For Co2Cu4PdPt (P4mm), the question was at which biaxial strain in the (001) plane its density would equal 11.300 g/cm³, to within 0.007 g/cm³. Runs with EAM in LAMMPS were made to answer it. Runs could be performed only at -0.75, 0, +0.75 and +1.5 %.

The first run, at +0.75 %, gave 11.257 g/cm³. The result up to this point had been too low. As stretching a crystal usually lowers its density, 0 % lay on the side that should correct this, and it gave 11.302 g/cm³. With 11.302 g/cm³ at 0 %, the target was met, after two runs. Between the runs, an interpolation gave about +0.033 % as the setting for exactly 11.300 g/cm³.